# Search for a given band gap among crystals that contain yttrium

This entry seeks, among 13 crystals that contain yttrium, one with a band gap of 4.143 eV, within 0.200 eV. The band gap is calculated for one candidate at a time with WC in ABINIT. Structural relaxation preceded these calculations and was done with PBE. Each candidate's mean atomic mass, known beforehand, is given in the following table.

| candidate | structure | mean atomic mass (u) |
|---|---|---|
| YAu | CsCl type | 142.9 |
| YTaO4 | P-4m2 | 55.6 |
| Y2Al8Co | P4/mmm | 41.1 |
| YPO4 | I4_1/amd | 30.6 |
| Y2TaNbO8 | P2 | 48.3 |
| Na2YAuCl6 | Fm-3m | 54.5 |
| YAl3In4N8 | Cm | 46.3 |
| Y2CuAu | Heusler | 109.6 |
| YCu | CsCl type | 76.2 |
| LaYCl6 | P-6 | 55.1 |
| YTaNbAlO8 | P2 | 43.1 |
| YNbO4 | P2/c | 41.0 |
| YAsO4 | I4_1/amd | 38.0 |

Within crystals that contain yttrium, earlier results link a higher mean atomic mass to a smaller band gap in most cases, which guides the choice of candidates.

The search opens with YTaO4, whose band gap comes out as 2.345 eV.

With the result too low, YPO4 is chosen for its lower mean atomic mass of 30.6 u. It returns 5.830 eV.

Linear estimate: a mean atomic mass near 42.7 u. The closest remaining candidate is YTaNbAlO8, at 43.1 u, with a result of 3.349 eV.

A straight line through the last two results puts the target at a mean atomic mass of about 39.1 u. Of the remaining candidates, YAsO4 comes nearest (38.0 u) and gives 3.584 eV.

No match was found. Judging by the results gathered and the rule used to steer the search, the expected mean atomic mass lies between 30.6 u and 38.0 u, but none of the candidates not yet tried falls within it. Of the crystals computed, YAsO4 came closest, at 3.584 eV.